Among 16 films that contain silicon, we search for one whose work function is 4.57 eV within 0.06 eV. The candidates are calculated one by one with PBEsol, using the unnamed plane-wave code.

From earlier calculations, the mean nearest-neighbour distance of each candidate is already known. The values are listed below.

| candidate | crystal structure | film | mean nearest-neighbour distance (Å) |
|---|---|---|---|
| TiNi8Si2Ge(010) | – | 10 Å, Ti at the surface | 2.3043 |
| HfPtSi(001) | Pnma | 7.5 Å | 2.5408 |
| TiVSi4(010) | Amm2 | 6.9 Å | 2.4403 |
| NiPdSiGe(100) | Pmn2_1 | 3.4 Å | 2.2433 |
| CoAuSi2(100) | Pmn2_1 | 5.2 Å | 2.2590 |
| Hf2SiC(100) | Pmn2_1 | 9.6 Å | 2.2666 |
| ThCoSi3(100) | I4mm | 8.3 Å | 2.3876 |
| Pa3Si2C4(001) | – | 9 Å, Si at the surface | 1.9194 |
| TiNiSi(100) | Pnma | 12.2 Å | 2.3599 |
| Ba2SrSi6(010) | C2/m | 8.0 Å | 2.6967 |
| CaMgSi2Ge2(11-20) | R3m | 3.8 Å | 2.5262 |
| Ta10Si2C3S5(11-20) | – | 8 Å, Si at the surface | 2.2643 |
| Y2Al3SiSn(010) | Cm | 10.3 Å | 2.7231 |
| Cu2SiSe3(010) | Cc | 5.8 Å | 2.3079 |
| CoNi3Si4(001) | – | 11 Å, Co at the surface | 2.2448 |
| WSi2(11-20) | P6_222 | 5.3 Å | 2.5175 |

In films that contain silicon, as earlier results show, the work function mostly decreases as the mean nearest-neighbour distance becomes larger. This served as our guide in the search.

The search begins with Y2Al3SiSn(010). Its work function is 3.96 eV.

To bring the value up, we take CaMgSi2Ge2(11-20), which has a smaller mean nearest-neighbour distance (2.5262 Å). This gives 4.03 eV.

Too low, so we move to a smaller mean nearest-neighbour distance. The candidate Cu2SiSe3(010) has 2.3079 Å and gives 5.30 eV.

A straight-line estimate through the latest two results gives a mean nearest-neighbour distance of about 2.4334 Å. Of the candidates not yet calculated, TiVSi4(010) lies nearest, at 2.4403 Å, and yields 4.55 eV.

This is the crystal we were looking for, so the search ends here.